Minimum direct gap of crystals of space group Cm: locating a target value

Task: find, among 10 crystals of space group Cm, a crystal whose minimum direct gap is 3.2 eV (tolerance 0.2 eV). Method: PBEsol, program: VASP 6.6.1, one candidate per run. Earlier calculations give the volume per atom for each candidate, as listed below.

```
candidate      volume per atom (Å³)
Ga2In2AsP3                     23.3
Mg3SeS2                        23.7
Al4GaSb5                       29.2
Al4BiSb3                       29.9
HfGeSn2P4                      25.3
HfIn2SiO7                      13.5
Sc4HfSi2GeO14                  12.4
Mg2TiSiO6                      10.8
Sc2SiGeO7                      11.9
SbAs3Te5Se                     27.4
```

The choice is guided by earlier results for crystals of space group Cm: in these, a larger volume per atom mostly comes with a smaller minimum direct gap. For Sc4HfSi2GeO14, the first candidate, the calculated minimum direct gap is 4.5 eV. The last result is too high, so the next candidate has a larger volume per atom: Ga2In2AsP3, with 23.3 Å³. It gives 0.6 eV. Too low. Next is a crystal with a smaller volume per atom, namely HfIn2SiO7 (13.5 Å³), which gives 2.7 eV. The search ends without a match. From the results so far and the rule that guided the search, the wanted crystal should have a volume per atom between 12.4 Å³ and 13.5 Å³, but none of the untried candidates falls in that interval. The closest result was that of HfIn2SiO7, at 2.7 eV.